**Screening crystals with the zinc-blende structure for a target maximum zone-centre phonon frequency without LO shift**

This search goes through 9 crystals with the zinc-blende structure, one at a time, until one shows a maximum zone-centre phonon frequency without LO shift of 196 cm⁻¹ within 10 cm⁻¹. Method: PBE in VASP. Bulk modulus of each candidate, from earlier calculations:

```
candidate  bulk modulus (GPa)
CuCl                       49
GaSb                       45
BeTe                       57
AgI                        26
BSb                        98
AlSb                       49
GaAs                       61
InSb                       37
ZnSe                       56
```

Among crystals with the zinc-blende structure, a higher bulk modulus has mostly gone with a higher maximum zone-centre phonon frequency without LO shift in earlier results, so that guides which candidate to try. First candidate: BSb, with a maximum zone-centre phonon frequency without LO shift of 586 cm⁻¹. The value lies above the target. A lower bulk modulus is called for, and CuCl, at 49 GPa, gives 133 cm⁻¹. The last two results give a linear estimate of about 56 GPa for the bulk modulus. Among the remaining crystals ZnSe is closest, at 56 GPa. It gives 194 cm⁻¹. The search ends here, with this crystal as the answer.